Our question is which of 10 crystals with the Heusler structure has a volume per atom equal to 20.3 Å³, within a tolerance of 0.2 Å³. We answer it by calculating one candidate at a time, with r2SCAN in VASP.

To guide the search we use the mean atomic mass, which is known for each candidate and shown in the following table.

```
candidate	mean atomic mass (u)
ScNi2Sn	70.3
LiGa2Ge	54.8
MnPt2Sb	141.7
LuInAu2	170.9
TiInAu2	139.2
ScPd2Sn	94.1
Al2NiMo	52.2
ScPt2Sn	138.5
Li2AgAu	79.7
LiGa2Rh	62.3
```

Earlier results for crystals with the Heusler structure show that those with a higher mean atomic mass mostly have a larger volume per atom. We use this trend to guide our choice.

Our starting candidate is Al2NiMo, whose volume per atom is found to be 13.4 Å³.

The result falls short of the target. Following the rule of thumb, we move to a higher mean atomic mass and calculate LuInAu2, whose mean atomic mass is 170.9 u. The result is 20.3 Å³.

Its value matches the target of 20.3 Å³ within the tolerance, so this crystal is the one we sought.